# ZrVC2 (C2/m): setting the uniaxial stress with the strain along [100] under uniaxial stress

The question here is at which strain along [100] under uniaxial stress the uniaxial stress of ZrVC2 (C2/m) reaches −2.60 GPa, within 0.50 GPa. We answer it with PBE calculations in VASP. The available settings are limited to -1.6, -0.8, +0.8 and +1.6 %.

The first calculation is done at −1.6 %. It comes out at −5.27 GPa. Our current value is too low, and more stretching needs more tensile stress. The search therefore moves to +0.8 %, which gives 2.54 GPa.

A straight line through the last two runs reaches the target at about −0.78 %. The nearest setting available is −0.8 %, which gives −2.55 GPa. That is within the tolerance, so the search ends here.

Here is a summary of all the runs above, kept in the order in which they were carried out.

```
strain (%),uniaxial stress (GPa)
-1.6,-5.27
0.8,2.54
-0.8,-2.55
```